At what strain along [0001] under uniaxial stress does the mean nearest-neighbour distance of AlCuO2 (R-3m) reach 1.857 Å, within 0.003 Å? This is determined by calculations with PET-MAD-S 1.6 in UPET 0.3.1. Runs can be carried out at the following settings only: -2, -1, 0, +1 and +2 %.

Starting at 0 %, the result is 1.869 Å.

It is known that stretching a crystal usually moves its atoms apart. With the current value too high, this points to -1 % as the next setting, which gives 1.857 Å.

The target is 1.857 Å, and this result falls within the tolerance. The search ends after two runs.